Target: a Fermi velocity of 8.7 ×10⁵ m/s, within 0.3 ×10⁵ m/s, among 9 crystals that contain lithium. Candidates are computed in turn with PBEsol in VASP 6.6.1. Relaxation of the structures was done earlier with PBE, not with the method used here.

The table gives the known mean atomic mass for every candidate.

| candidate | structure | mean atomic mass (u) |
|---|---|---|
| LiAg | NiAs type | 57 |
| LiTlRu2 | I4/mmm | 103 |
| LiMoN2 | R3m | 33 |
| LiMnO2 | R3m | 23 |
| LiMgHgPd | F-43m | 85 |
| LiInO | P4/mmm | 46 |
| Li2AgSn | F-43m | 60 |
| LiZn2Tl | I4/mmm | 86 |
| LiInCdNi | F-43m | 73 |

Earlier results for crystals that contain lithium show that a higher mean atomic mass mostly goes with a higher Fermi velocity, which guides the choice. First up is LiMoN2, at 3.0 ×10⁵ m/s. The result is too low. Next comes LiInCdNi, whose mean atomic mass is higher (73 u). It gives 8.7 ×10⁵ m/s. This is the crystal that was wanted, and the search ends.